The question is at which pressure the lattice parameter c of Se2C (rutile) reaches 5.658 Å, within 0.020 Å, and optB88-vdW calculations in VASP 6.6.1 are used to find it. The choice is restricted to 0, 1.5, 3, 4.5 and 6 GPa, since those are the only settings at which runs can be made.

The first run, at 0 GPa, gives 5.901 Å. At this point the result is too high. We know that pressure usually shortens the lattice parameters, so the search moves to 1.5 GPa, and that run gives 5.777 Å. A linear estimate from the last two results points to roughly 2.9 GPa. Running at 3 GPa, the nearest setting to that, gives 5.648 Å. That falls within the tolerance, so no further runs are needed.